### Search over number of layers for a chosen ionisation energy of PtS2 (CdI2 type)

The aim is to find the number of layers that brings the ionisation energy of PtS2 (CdI2 type) to 5.620 eV, with a tolerance of 0.040 eV. Runs were done with LDA in VASP. Geometries were taken from a previous relaxation with PBE+D3(BJ). Apart from 1, 2, 3 and 4 layers, no settings are accessible to the runs.

Starting at 1 layer, the result is 6.549 eV.
A result that is too high at the edge of the range leaves only one direction open. Accordingly, 3 layers was chosen next, giving 5.596 eV.
The result is close enough to the target of 5.620 eV, and two runs were needed in total.